**Tuning the density of states near the Fermi level of CdS (rock salt) by varying the share of Cd replaced by Hg**

Search over share of Cd replaced by Hg for CdS (rock salt), target density of states near the Fermi level 0.15 states/eV per atom within 0.01 states/eV per atom, using HSE06 in VASP. Relaxation of the structures was done earlier, with r2SCAN. Only 25, 50, 75 and 100 % are available as settings.

Run 1, at 25 %, gives 0.07 states/eV per atom. Since the first run already sat at an end of the range and came out too low, the search can only move the other way. 75 % gives 0.23 states/eV per atom. By a linear estimate the target lies at about 50 %. Next run at 50 %, the nearest setting: 0.15 states/eV per atom. The target of 0.15 states/eV per atom is met within tolerance, so the search stops here.